### Which biaxial strain in the (11-20) plane gives AlN (wurtzite) the density we want?

The task is to find the biaxial strain in the (11-20) plane at which AlN (wurtzite) has a density of 3.15 g/cm³, within 0.01 g/cm³. I use PBE+D3 in SIESTA 5.4.2 for the calculations. You can choose among 0, +0.8, +1.6 and +2.4 %, since these are the settings at which runs can be done.

The first calculation is at +0.8 %. It gives 3.19 g/cm³. With the value too high, I look at what we know: stretching a crystal usually lowers its density. This points me to +1.6 %, and that run gives 3.15 g/cm³. This is within the tolerance of the target, so I stop here after two runs.